This memo reports a search among 15 crystals that contain zinc for one with a formation energy of −0.402 eV/atom, to within 0.080 eV/atom. Candidates are calculated one after another with PBEsol using GPAW.

Each candidate's mean atomic mass is available beforehand, as listed here.

<table>
<tr><th>candidate</th><th>mean atomic mass (u)</th></tr>
<tr><td>ZnRh2O4 (spinel)</td><td>47.9</td></tr>
<tr><td>ZnIn2O4 (spinel)</td><td>51.3</td></tr>
<tr><td>Mg3ZnS4 (Cmmm)</td><td>33.3</td></tr>
<tr><td>Nb6ZnNi (Pm-3)</td><td>85.2</td></tr>
<tr><td>Mg2ZnCdO4 (Pm)</td><td>36.3</td></tr>
<tr><td>Zn6Te5S (P31m)</td><td>88.5</td></tr>
<tr><td>ZnIn2Se4 (P-42m)</td><td>87.3</td></tr>
<tr><td>Zn2PBr (P2)</td><td>60.4</td></tr>
<tr><td>Mg3ZnO4 (P4/mmm)</td><td>25.3</td></tr>
<tr><td>Zn2HgSe3 (Immm)</td><td>94.7</td></tr>
<tr><td>ZnCu2SiO4 (P-3m1)</td><td>35.6</td></tr>
<tr><td>Mg3ZnSn2O8 (R-3m)</td><td>36.0</td></tr>
<tr><td>Zn2CoAu (P4/mmm)</td><td>96.7</td></tr>
<tr><td>Mg2ZnHgS4 (P4mm)</td><td>55.4</td></tr>
<tr><td>ZnSn (Pbca)</td><td>92.0</td></tr>
</table>

For crystals that contain zinc, earlier results link a higher mean atomic mass to a higher formation energy in most cases. The choice of candidates follows that trend. The first candidate is ZnCu2SiO4, and its formation energy comes out as −1.023 eV/atom. Too low. Moving to a higher mean atomic mass, the next candidate is Mg2ZnHgS4 (55.4 u), which gives −0.868 eV/atom. That is too low, so a crystal with a higher mean atomic mass is next: Zn2PBr, with a mean atomic mass of 60.4 u. It gives −0.386 eV/atom. This is the crystal the search was looking for, so it ends here.